A target volume per atom among crystals of space group F-43m

Task: among 12 crystals of space group F-43m, find one whose volume per atom is 16.5 Å³, within 0.6 Å³. The volume per atom comes from PBE calculations in VASP, done one at a time.

The mean atomic mass of every candidate is known beforehand:

| candidate | mean atomic mass (u) |
|---|---|
| In2SiS5 | 52 |
| InBiSe4 | 107 |
| ZrPdSi4 | 52 |
| HgPbH4 | 69 |
| Nb4GaSe8 | 83 |
| SrTi2O4 | 35 |
| BiSb4O | 119 |
| Si4C | 25 |
| Cd4Te | 115 |
| SiAs3 | 63 |
| PdRu5Si | 91 |
| Sc4InSb | 69 |

The search relies on a trend seen in earlier results for crystals of space group F-43m. Those with a higher mean atomic mass mostly have a larger volume per atom. For a start, SiAs3 is taken. Its volume per atom is 22.4 Å³. The result is above the target. A crystal with a lower mean atomic mass is next, SrTi2O4 at 35 u, and it gives 16.2 Å³. This crystal meets the target, which ends the search after two runs.